Finding the biaxial strain in the (010) plane that gives FeNiP (Pm) a chosen density

Our goal: tune the biaxial strain in the (010) plane until the density of FeNiP (Pm) comes to 7.360 g/cm³, to within 0.010 g/cm³. Each run is a PET-OMat-S calculation done in UPET 0.3.1. The list of possible settings is short: -2, -1, 0, +1 and +2 %. Nothing outside that list can be run.

We begin at 0 %, which gives 7.301 g/cm³.

Here the physics tells us where to go: stretching a crystal usually lowers its density. Our value is too low, so we step to -2 % and get 7.446 g/cm³.

A straight line through the two most recent points crosses the target at about -0.8 %. Running at the nearest setting, -1 %, gives 7.361 g/cm³.

This is close enough to 7.360 g/cm³, and we can stop after three runs.